**Al7GaP8 (R3m): biaxial strain in the (11-20) plane required for a specified volume per atom**

The task is to find the biaxial strain in the (11-20) plane at which the volume per atom of Al7GaP8 (R3m) reaches 20.682 Å³, within 0.040 Å³. Each run is a PBEsol calculation in VASP 6.6.1. Runs are available only at the following settings: -1, 0, +1 and +2 %.

The search starts at 0 %, where the result is 20.427 Å³. The current value is too low. Since stretching a crystal usually gives it more volume, the next run uses +2 %, which gives 21.002 Å³. A straight line through the last two runs reaches the target at about +0.9 %. The nearest available setting is +1 %, which gives 20.709 Å³. The result matches the target 20.682 Å³ within the tolerance, so no further runs are needed.